The candidates are 15 films that contain tantalum. The goal is a density of states near the Fermi level of 1.295 states/eV per atom, within 0.040 states/eV per atom. We calculate the density of states near the Fermi level of one candidate after another, with PBEsol in Quantum ESPRESSO. The mean nearest-neighbour distance of every candidate is known from earlier calculations. Here they are.

| candidate | crystal structure | film | mean nearest-neighbour distance (Å) |
|---|---|---|---|
| ZrTaC2(10-10) | R-3m | 3.7 Å | 2.123 |
| Ta2W3(010) | Fmmm | 4.6 Å | 2.635 |
| TaNbC2(11-20) | R-3m | 9.4 Å | 2.154 |
| TaN(11-20) | WC type | 10.2 Å | 2.154 |
| TaWMo(100) | Fmm2 | 6.4 Å | 2.587 |
| TaNb3N4(100) | Imm2 | 7.3 Å | 2.129 |
| Ta2WN3(10-10) | P-62m | 13.4 Å | 2.023 |
| TaCrC2(10-10) | R-3m | 3.6 Å | 2.019 |
| HfTaNbC3(010) | Imm2 | 4.5 Å | 2.159 |
| ScTaAl2(100) | Pmn2_1 | 3.8 Å | 2.653 |
| Ta2VN3(10-11) | P-62m | 7.2 Å | 1.948 |
| TaAlRu2(110) | Heusler | 4.3 Å | 2.516 |
| Ta3MoC2(10-10) | – | 11 Å, Mo at the surface | 2.131 |
| TaNiSi(110) | half-Heusler | 4.0 Å | 2.361 |
| TaMoN2(10-10) | P-3m1 | 9.9 Å | 2.129 |

The rule for films that contain tantalum is simple. A larger mean nearest-neighbour distance mostly comes with a higher density of states near the Fermi level. So mean nearest-neighbour distance guides the search.

Start with TaAlRu2(110). The result is 0.783 states/eV per atom.

Too low. Next is Ta2W3(010), whose mean nearest-neighbour distance is larger (2.635 Å). The result is 1.268 states/eV per atom.

This crystal fits. The search stops here.